Search among crystals that contain silicon for a target minimum optical phonon frequency

Objective: a minimum optical phonon frequency of 129.00 cm⁻¹ ± 5.00 cm⁻¹ among 9 crystals that contain silicon. Method: r2SCAN in VASP 6.6.1, one candidate per run.

Earlier calculations give the following values of volume per atom for the candidates.

```
candidate   structure  volume per atom (Å³)
Si2GeSn          Pmm2                 24.12
SrSi2       CdI2 type                 23.52
NbSi             Cmcm                 15.32
PtSi2        fluorite                 15.96
LuNi2Si2       I4/mmm                 14.29
Nb3Si      Cu3Au type                 16.97
Si3Sn            Fmm2                 24.68
MoSiC2           P3m1                 11.56
Si2Pb           I-4m2                 26.02
```

Guiding rule, from earlier results for crystals that contain silicon: the volume per atom and the minimum optical phonon frequency mostly move in opposite directions, so a larger volume per atom points to a lower minimum optical phonon frequency. The search begins with SrSi2, for which the result is 152.36 cm⁻¹. Since the result is above target, Si2Pb is chosen for its larger volume per atom of 26.02 Å³. It gives 43.63 cm⁻¹. The last two results, joined by a straight line, point to a volume per atom of roughly 24.06 Å³. Next: Si2GeSn (24.12 Å³), result 85.43 cm⁻¹. Search closed without a match. From the results so far and the rule guiding the search, the wanted crystal should have a volume per atom between 23.52 Å³ and 24.12 Å³, yet none of the untried candidates falls in that range. The closest result was that of SrSi2, at 152.36 cm⁻¹.